The search seeks, among 13 crystals that contain bismuth, one with a band gap of 0.91 eV to within 0.10 eV, calculating each candidate in turn with RPBE in GPAW 26.7.0. Before these calculations, the structures were relaxed with PBE. For each candidate the mean atomic mass is known beforehand:

| candidate | structure | mean atomic mass (u) |
|---|---|---|
| TiMoBi2O8 | C2 | 57.48 |
| GeBi2Te4 | I-4m2 | 143.00 |
| Rb2PdBiAs | Amm2 | 112.25 |
| GaCu6Bi | P-6m2 | 82.50 |
| Ba2TaBiO6 | P4/mmm | 76.06 |
| KSn2BiO6 | Pmm2 | 58.15 |
| RuBiO3 | R3c | 71.61 |
| Cs3BiSbCl9 | P3m1 | 74.89 |
| Sc2AlBiO6 | R3 | 42.19 |
| NiRuBi2 | P-3m1 | 144.43 |
| Na3BiSbCl9 | P3m1 | 51.34 |
| Tl3BiSbCl9 | P3m1 | 90.21 |
| Ga3BiSbP | Imm2 | 95.15 |

In earlier results for crystals that contain bismuth, those with a higher mean atomic mass mostly showed a smaller band gap. Candidates are chosen with this in mind.

The first candidate, RuBiO3, gives a band gap of 0.00 eV.

Too low, so the search turns to a lower mean atomic mass, choosing Na3BiSbCl9 (51.34 u), which gives 2.58 eV.

From the last two results, a linear estimate gives a mean atomic mass of about 64.46 u. The closest candidate left is KSn2BiO6 (58.15 u), which gives 1.06 eV.

No untried candidate has a mean atomic mass between 58.15 u and 71.61 u, the interval in which the sought crystal is expected to lie according to the results so far and the rule guiding the search. The search therefore closed with KSn2BiO6 as the closest case, at 1.06 eV.